The task: among 12 crystals of two elements, find a crystal with a volume per atom of 15.30 Å³, within 0.60 Å³. The unnamed code with PBE calculates one candidate after another.

The known mean atomic mass of all candidates appears in the following table.

| candidate | structure | mean atomic mass (u) |
|---|---|---|
| BeGa2 | P6/mmm | 49 |
| CsI | rock salt | 130 |
| CaNb2 | P4_2/nmc | 75 |
| AsI | CsCl type | 101 |
| TeO | P4/nmm | 72 |
| Li3H8 | P-6m2 | 3 |
| ZrC | R3m | 52 |
| NiN2 | fluorite | 29 |
| CdO5 | P6/mmm | 32 |
| Hf3B4 | R-3m | 83 |
| In3P2 | R-3m | 81 |
| Ru2Sn | cubic Laves | 107 |

Among crystals of two elements, a higher mean atomic mass mostly goes with a larger volume per atom, as earlier results show. The search uses this to choose its candidates.

A first calculation for AsI yields 25.99 Å³. Since the value is too high, we choose TeO, with a lower mean atomic mass of 72 u. The calculation gives 16.83 Å³. The result lies above the target. We therefore turn to ZrC, whose mean atomic mass of 52 u is lower, and obtain 16.48 Å³. A lower mean atomic mass should bring the value down, so we try BeGa2 (49 u) and find 15.55 Å³. With this result, the search has found the crystal it needs.